This memo tracks a search on BaTiO3 (cubic perovskite). The biaxial strain in the (001) plane is varied until the mean nearest-neighbour distance is 2.1368 Å within 0.0020 Å. All runs use PBEsol in Quantum ESPRESSO. We can run at -2.4, -1.6, -0.8 and 0 % and at no other setting.

Run 1 at 0 % gives 2.1541 Å. It is known that stretching a crystal usually moves its atoms apart. The value is too high, so -1.6 % is the next setting. It gives 2.1307 Å. Bracket: -1.6 % to 0 %. Next setting inside the bracket: -0.8 %. Result: 2.1423 Å. The search ends without a match. -1.6 % and -0.8 % are neighbours, and their results bracket 2.1368 Å. Both miss the tolerance. The closest is -0.8 % at 2.1423 Å. Linear interpolation puts the target near -1.18 %.

The table gives every run described above, in order of execution.

| strain (%) | mean nearest-neighbour distance (Å) |
|---|---|
| 0 | 2.1541 |
| -1.6 | 2.1307 |
| -0.8 | 2.1423 |